Searching among crystals of space group C2/m that contain nitrogen for a target density

Which of 12 crystals of space group C2/m that contain nitrogen has a density of 5.637 g/cm³, within 0.200 g/cm³, is settled here by calculating the candidates one after another with SevenNet-0 in SevenNet.

The following table gives the known mean atomic mass of every candidate.

```
candidate   mean atomic mass (u)
TaCo2N3                    56.81
TiTa2Nb2N5                 66.56
YSc2Al2N5                  30.28
Sc6InN7                    34.47
Sc2AlN3                    26.49
Sc3GaN4                    32.58
Sc3AlN4                    27.23
Zr4CN3                     52.37
Sc3InN4                    38.21
MgCd2C3N6                  30.77
As4N3F3                    39.87
Al2InN3                    35.13
```

As earlier results for crystals of space group C2/m that contain nitrogen show, those with a higher mean atomic mass tend to have a higher density, which serves as a guide in choosing candidates. A first calculation for Sc3AlN4 yields 4.209 g/cm³. Since the value is too low, a crystal with a higher mean atomic mass is chosen next. This is Al2InN3, with 35.13 u, and it gives 5.709 g/cm³. With this result inside the tolerance, the search among crystals ends after two runs.